Among 13 crystals of space group Pmm2, the aim was to find one with a transverse speed of sound of 3.103 km/s within 0.060 km/s. The transverse speed of sound was calculated for one candidate at a time with PET-OMAD-S in UPET.

Earlier calculations had given the mean nearest-neighbour distance of every candidate. These values are collected in the following table.

| candidate | mean nearest-neighbour distance (Å) |
|---|---|
| Al8CuRuMo2 | 2.557 |
| Ga4Sb3P | 2.506 |
| HfTa2NbC4 | 2.222 |
| GaCu6Pb | 2.538 |
| Ti2WMoSi4 | 2.595 |
| MgHf2Nb | 2.986 |
| TaMoN2 | 2.185 |
| Al4Sb3P | 2.523 |
| AgPtMo2 | 2.700 |
| Ti3MoSi2Ge2 | 2.626 |
| In4Sb3P | 2.689 |
| In2SbAs | 2.695 |
| PtIrW2 | 2.731 |

Earlier results for crystals of space group Pmm2 showed that those with a larger mean nearest-neighbour distance mostly had a lower transverse speed of sound. This guided the choice of candidates.

The first candidate was TaMoN2, for which the transverse speed of sound came out as 3.719 km/s. The result was too high, so a crystal with a larger mean nearest-neighbour distance was chosen next: Ga4Sb3P, with a mean nearest-neighbour distance of 2.506 Å. It gave 2.345 km/s. As the last result was too low, the search moved to a smaller mean nearest-neighbour distance and took HfTa2NbC4 (2.222 Å), giving 3.528 km/s. The search ended without a match. From the results obtained and the rule that guided the search, the mean nearest-neighbour distance of the wanted crystal was expected to lie between 2.222 Å and 2.506 Å, but none of the untried candidates fell in that range. The closest result was that of HfTa2NbC4, at 3.528 km/s.